Calculations with SevenNet-l3i5 in SevenNet 0.13.0, made for one candidate at a time, are used to identify which of 10 crystals that contain oxygen has a volume per atom of 13.3 Å³, within 0.2 Å³.

Known values of the mean atomic mass for all candidates appear in the table below.

| candidate | mean atomic mass (u) |
|---|---|
| BaSrNi2O4 (Amm2) | 51 |
| LaScAl2O6 (P4/mmm) | 33 |
| CaZrHfPbO6 (F-43m) | 61 |
| Sr3Zr2NbO9 (P-3m1) | 45 |
| ZnGa2In2CuO8 (Pm) | 45 |
| Sr2TiSnO6 (Amm2) | 44 |
| ScBiO3 (P3m1) | 60 |
| Sr2TaBiO6 (P4/mmm) | 66 |
| TaBO4 (I4_1/amd) | 43 |
| Zr2HfTiO8 (C222) | 45 |

Among crystals that contain oxygen, a higher mean atomic mass has mostly gone with a larger volume per atom in earlier results. The choice of candidate follows this.

First in line is BaSrNi2O4. Its calculated volume per atom is 15.1 Å³.

Because the last result is too high, TaBO4 is chosen next for its lower mean atomic mass, 43 u. It yields 9.1 Å³.

A higher mean atomic mass is needed after this low result, and Sr3Zr2NbO9, at 45 u, is calculated next, giving 14.4 Å³.

A lower mean atomic mass is needed after this high result, and Sr2TiSnO6, at 44 u, is calculated next, giving 13.2 Å³.

Sr2TiSnO6 meets the target with 13.2 Å³, after four runs.